Sought: a crystal among 13 crystals of space group P-4m2 whose minimum optical phonon frequency is 135.72 cm⁻¹, within 4.00 cm⁻¹. The minimum optical phonon frequency is obtained with PBEsol in GPAW 26.7.0, for one candidate at a time.

Listed below, for each candidate, is the bulk modulus as obtained in earlier calculations.

```json
[
  {"candidate": "AlBAs2", "bulk modulus (GPa)": 96},
  {"candidate": "In3CuP2Te2", "bulk modulus (GPa)": 59},
  {"candidate": "In3AuP2Te2", "bulk modulus (GPa)": 58},
  {"candidate": "GePbC2", "bulk modulus (GPa)": 139},
  {"candidate": "Be4Te3Se", "bulk modulus (GPa)": 64},
  {"candidate": "CsKCdSe2", "bulk modulus (GPa)": 26},
  {"candidate": "GaInSb2", "bulk modulus (GPa)": 48},
  {"candidate": "In3AgP2Te2", "bulk modulus (GPa)": 55},
  {"candidate": "In2SbP", "bulk modulus (GPa)": 54},
  {"candidate": "In3AgSb2Te2", "bulk modulus (GPa)": 44},
  {"candidate": "ScAlAs2", "bulk modulus (GPa)": 64},
  {"candidate": "SiGeSn2", "bulk modulus (GPa)": 57},
  {"candidate": "Zn2TeSe", "bulk modulus (GPa)": 57}
]
```

In the earlier results for crystals of space group P-4m2, the minimum optical phonon frequency was mostly higher for crystals whose bulk modulus is higher. This trend guided the order in which candidates were examined.

1. First, In3AuP2Te2 is calculated, giving a minimum optical phonon frequency of 17.92 cm⁻¹.
2. A crystal with a higher bulk modulus is required, as the last value is too low. GePbC2, whose bulk modulus is 139 GPa, yields 133.90 cm⁻¹.

The target of 135.72 cm⁻¹ is matched within the tolerance by this crystal, and the search was closed after two runs.